At which biaxial strain in the (001) plane does BaSrTi2O6 (I4mm) attain a strain normal to the plane of 1.3 %, to within 0.3 %? This was determined from PBEsol calculations performed with VASP 6.6.1. Calculations are available only at the following settings: -2.4, -1.2, +1.2 and +2.4 %.

We began at -2.4 %, which yields 3.5 %. It is known that a crystal that is stretched in a plane usually gets thinner across it. As the value so far was too high, the search moved to +1.2 %, where the result was -1.1 %. A linear estimate from the last two results places the target near -0.7 %. At the closest available setting, -1.2 %, we obtain 1.4 %. This agrees with the target of 1.3 % within the tolerance, and the search ends after three runs.